The task is to find the strain along [001] under uniaxial stress at which the volume per atom of K2S (antifluorite) reaches 33.952 Å³, to within 0.020 Å³. Calculations with r2SCAN in VASP are used to answer it. Runs are limited to 0, +0.75, +1.5 and +2.25 %, and no intermediate settings are available.

The first run, at 0 %, gives 33.885 Å³.

With the current result too low, the search moves to +0.75 %, because stretching a crystal usually gives it more volume. The new value is 34.003 Å³.

The bracketing settings 0 % and +0.75 % are neighbours, and neither brings the result within tolerance of the target, which is 33.952 Å³. Of the two, +0.75 % is closer, at 34.003 Å³. A linear fit between them meets the target at approximately +0.43 %.